Using PW91 in ABINIT, we search for the biaxial strain in the (001) plane at which the volume per atom of Ag3Pt (Cu3Au type) equals 17.222 Å³, give or take 0.008 Å³. Since calculations could be done at 0, +0.75, +1.5 and +2.25 % only, the question must be answered among these values.

At 0 %, the starting point, the result is 17.116 Å³.

At present the result is too low. We know that stretching a crystal usually gives it more volume, and this points towards +1.5 %. That setting gives 17.222 Å³.

This is within the tolerance, so the search ends here.